The question is this. At which pressure does the mean nearest-neighbour distance of NiAsSe (P2_13) reach 2.341 Å, within 0.005 Å? We answer it with calculations using PBE in VASP. Only a fixed set of settings can be run: 0, 4, 8 and 16 GPa.

At 0 GPa, the starting point, the value comes out as 2.435 Å. Here the result is too high. Since pressure usually brings the atoms closer together, we can tell where to look rather than guess. The next run uses 4 GPa, and it yields 2.405 Å.

Drawing a straight line through the last two results, we expect the target near 12.5 GPa. We run at 16 GPa, the closest setting available, and obtain 2.338 Å. This is within the tolerance of the target, so the search ends after three runs.